**Which of the crystals of space group Pm-3n reaches a given bulk modulus**

Among 8 crystals of space group Pm-3n, the search looks for one with a bulk modulus of 208.64 GPa (within 2.00 GPa). Each candidate is calculated separately with r2SCAN in the unnamed plane-wave code.

Earlier calculations give the mean nearest-neighbour distance for every candidate, as shown in the following table.

| candidate | mean nearest-neighbour distance (Å) |
|---|---|
| AgMo3 | 2.582 |
| AlW3 | 2.559 |
| Ta3Ge | 2.649 |
| Ta3Si | 2.624 |
| Nb3Si | 2.624 |
| TiMo3 | 2.586 |
| Zr3Al | 2.854 |
| V3Si | 2.408 |

Within crystals of space group Pm-3n, previous results show an opposite trend between the two properties: as the mean nearest-neighbour distance increases, the bulk modulus mostly decreases. The next candidate is chosen with this in mind. The first candidate is AgMo3, and its bulk modulus comes out as 237.64 GPa. That is above the target. The next candidate therefore has a larger mean nearest-neighbour distance: Ta3Ge, at 2.649 Å, which gives 200.67 GPa. To bring the result up, the search picks a crystal with a smaller mean nearest-neighbour distance: Ta3Si (2.624 Å). It gives 207.92 GPa. With this result the search is complete. It took three runs in total.